At which biaxial strain in the (010) plane does the density of Au2PbP2 (Cmcm) reach 9.935 g/cm³, within 0.020 g/cm³? We answer this with PET-OMat-S calculations in UPET 0.3.1. The accessible settings are restricted to -1.5, -0.75, 0, +0.75 and +1.5 %.

A first calculation at 0 % yields 10.159 g/cm³. The current value is too high, and stretching a crystal usually lowers its density. The search therefore moves to +1.5 %, with 9.937 g/cm³. With this result within tolerance, the search for 9.935 g/cm³ ends.